We search 11 crystals that contain barium for one with a Debye temperature of 233.58 K within 10.00 K, calculating the Debye temperature with PBE in VASP for one candidate at a time. Earlier calculations report the volume per atom of all candidates, and the table below summarises these values.

```
candidate                  volume per atom (Å³)
Ba2YbSbO6 (Fm-3m)                          15.1
Ba2ZnHgO4 (P4/mmm)                         19.3
Ba4Se3O (Pm-3m)                            33.9
Ba2HfTiO6 (Fm-3m)                          13.8
Ba2ZrSnO6 (P4/mmm)                         14.9
BaCeO2F2 (R3m)                             16.9
BaPb3Se4 (Pm-3m)                           31.9
BaCd2TeC (P3m1)                            26.5
BaSrZrTiO6 (F-43m)                         13.7
Ba2TiNbO6 (P4/mmm)                         13.6
BaTiO3 (cubic perovskite)                  13.0
```

In earlier results for crystals that contain barium, the Debye temperature is mostly lower where the volume per atom is larger. This guides which candidate we examine next.

For BaTiO3, the first candidate, we obtain a Debye temperature of 593.62 K.

To bring the value down, we select BaPb3Se4, whose volume per atom of 31.9 Å³ is larger, and obtain 189.60 K.

The value falls short of the target, and we choose BaCd2TeC, whose volume per atom is smaller at 26.5 Å³. It gives 207.49 K.

The straight line through the last two results meets the target at a volume per atom of about 18.6 Å³, so Ba2ZnHgO4, with 19.3 Å³, comes next. It gives 230.00 K.

This crystal is the one sought, and the search ends.